Sought: the number of layers that gives BAs (P3m1) a minimum direct gap of 0.54 eV ± 0.01 eV. Method: PW91. Program: GPAW. Lattice parameters and atomic positions come from an earlier relaxation with rev-vdW-DF2. Calculations are available only at 1, 2, 3 and 4 layers.

At 3 layers, the calculation yields 0.57 eV. Too high, and with a single point the direction is undetermined. A second run at 1 layer yields 0.77 eV. The value moved away from the target. A run at 4 layers, on the opposite side, gives 0.54 eV. The deviation from the target 0.54 eV is within the tolerance, so the search stops here.